## Finding the biaxial strain in the (10-10) plane that gives CdHgTeS (R3m) a chosen strain normal to the plane

Calculations with PET-OMAD-S, run in UPET, can tell us at which biaxial strain in the (10-10) plane the strain normal to the plane of CdHgTeS (R3m) comes to -1.739 %, within a tolerance of 0.200 %. It helps to keep in mind that the calculations cover just -1.5, -0.75, +0.75 and +1.5 %, and nothing beyond these settings.

The search opens at -1.5 %, with a result of 1.611 %. With the current result too high, physics offers a clear hint: a crystal that is stretched in a plane usually gets thinner across it. Following that hint, the search moves to -0.75 %, which gives 0.754 %.

Following a straight line through the latest two runs leads to roughly +1.43 %. At +1.5 %, the closest setting, the value is -1.635 %. The target of -1.739 % has now been reached closely enough, and the search finishes after three runs.